Among 12 crystals that contain scandium, one is sought whose elastic constant C44 lies within 5.00 GPa of 68.56 GPa. Each candidate is calculated in turn with LDA in CP2K.

The table below lists the mean nearest-neighbour distance of each candidate, taken from earlier calculations.

| candidate | mean nearest-neighbour distance (Å) |
|---|---|
| KScTe2 (R-3m) | 3.022 |
| Sc2AlN3 (I-4m2) | 1.993 |
| ScTe (rock salt) | 2.878 |
| YSc2InN4 (I4/mmm) | 2.285 |
| Sc4CN3 (Pm-3m) | 2.236 |
| Sc3BBi (Pm-3m) | 2.476 |
| ScBiTe2S (R3m) | 2.816 |
| Sc3PbB (Pm-3m) | 2.474 |
| ScS (rock salt) | 2.547 |
| ScAlN2 (R-3m) | 2.092 |
| ScInN2 (P4/mmm) | 2.262 |
| Sc2TeSe2 (R3m) | 2.697 |

For crystals that contain scandium, previous results show that the elastic constant C44 is mostly lower where the mean nearest-neighbour distance is larger. The next candidate is chosen with this in mind.

Candidate 1: Sc3BBi. Result: 60.92 GPa. Too low. Moving to a smaller mean nearest-neighbour distance, the search takes Sc3PbB, whose mean nearest-neighbour distance is 2.474 Å, and obtains 65.36 GPa. This crystal is therefore the one sought, and no further candidates are examined.